### Share of Sn replaced by Ag needed to reach a target mean nearest-neighbour distance in In2AuSn2 (I4mm)

At which share of Sn replaced by Ag does the mean nearest-neighbour distance of In2AuSn2 (I4mm) reach 2.975 Å, within 0.010 Å? This is answered here by calculations with PBEsol in VASP. Keep in mind that runs exist only for 0, 25, 50, 75 and 100 %, so the answer must be one of these settings.

A first calculation at 0 % yields 3.109 Å. The search began at one boundary of the settings, where the value proved too high. Moving to the only side left, it tries 25 % and finds 3.034 Å.

Drawing a straight line through the last two points gives about 45 % for the target. The nearest setting we can use is 50 %. It gives 2.979 Å. Since this lies within the tolerance, the search is finished.